This entry searches 8 crystals of space group I4/mmm for one with a density of 11.35 g/cm³, within 0.10 g/cm³. Candidates are calculated one by one with PBE+D3(BJ) in VASP 6.6.1.

The mean atomic mass is known for all candidates and is given here.

| candidate | mean atomic mass (u) |
|---|---|
| Cu | 63.55 |
| Al | 26.98 |
| Pb | 207.20 |
| Ga3Sb | 82.73 |
| MoSi2 | 50.71 |
| SrPd2As2 | 90.06 |
| PbSe | 143.09 |
| BaO2 | 56.44 |

For crystals of space group I4/mmm, mean atomic mass and density mostly rise together: a higher mean atomic mass, a higher density. This guides which candidate comes next.

The first candidate is MoSi2. Its density is 6.41 g/cm³.

This is too low. The next candidate is PbSe, whose mean atomic mass is higher, at 143.09 u. It gives 8.23 g/cm³.

That is too low. So the next candidate has a higher mean atomic mass: Pb, with 207.20 u. It gives 11.30 g/cm³.

Pb meets the target with 11.30 g/cm³. The search took three runs.